## Finding the biaxial strain in the (100) plane at which K4AgAuBi2 (C2/m) reaches a set in-plane stress

Question: which biaxial strain in the (100) plane gives K4AgAuBi2 (C2/m) an in-plane stress of −0.25 GPa, within 0.02 GPa? It is answered by runs with PBE in GPAW 26.7.0. Results can be obtained for -1, -0.5, +0.5 and +1 %, and for no other settings.

A first calculation at +1 % yields 0.21 GPa. Here the value is too high. It is known that more stretching needs more tensile stress, so +0.5 % is chosen next. The run gives 0.11 GPa. The straight line through the last two points meets the target near −1.30 %. Next, then, is −1 %, with −0.24 GPa. Here the result meets the target of −0.25 GPa within the tolerance, and the search is finished.